Which strain along [111] under uniaxial stress gives Rh (fcc) a Fermi velocity of 7.899 ×10⁵ m/s, within 0.010 ×10⁵ m/s? Runs with HSE06 in the unnamed plane-wave code settle it. You can run the calculation at -1.2, 0, +1.2 and +2.4 %, but at no other setting.

Starting point: 0 %, giving 8.123 ×10⁵ m/s. The value is too high, and with only one run the direction is open, so a second run is made at -1.2 %. Result: 8.148 ×10⁵ m/s.

That moved away from the target. We switch to the other side, +2.4 %, and get 7.894 ×10⁵ m/s. This meets the target: at +2.4 % the value is 7.894 ×10⁵ m/s.